We now ask which of 15 crystals of space group P-3m1 has a Debye temperature of 709 K, within 30 K. The Debye temperature is calculated with LDA in SIESTA, one candidate at a time.

The table below summarizes the mean nearest-neighbour distance of each candidate, taken from earlier calculations.

```
candidate	mean nearest-neighbour distance (Å)
Cd3SeS2	2.699
Al3Co2	2.380
BaNa2S2	2.846
AlIn2As3	2.722
BaAg2S2	2.687
PtPb2	2.771
VWN2	2.079
Sn3Te2Se	3.065
Sc2GaN3	2.171
TiVN2	2.067
NbVN2	2.094
TiMoN2	2.116
Pb3Te2Se	3.131
Al6Ni2Ru	2.422
ZnCd2F6	2.186
```

To choose among the candidates, we use a trend seen in earlier results for crystals of space group P-3m1: those with a larger mean nearest-neighbour distance mostly show a lower Debye temperature.

For NbVN2, the first crystal we calculate, the Debye temperature is 837 K. The result is above the target. We therefore choose a candidate with a larger mean nearest-neighbour distance, namely ZnCd2F6 at 2.186 Å, and obtain 316 K. From a linear estimate based on the last two runs, the target should lie at a mean nearest-neighbour distance near 2.117 Å. The closest candidate left is TiMoN2, with 2.116 Å. Its result is 879 K. A linear estimate gives a mean nearest-neighbour distance of about 2.137 Å. Among the remaining candidates, Sc2GaN3 comes closest at 2.171 Å. It gives 738 K. That matches the target of 709 K, so this is the crystal we wanted, and the search is complete after four runs.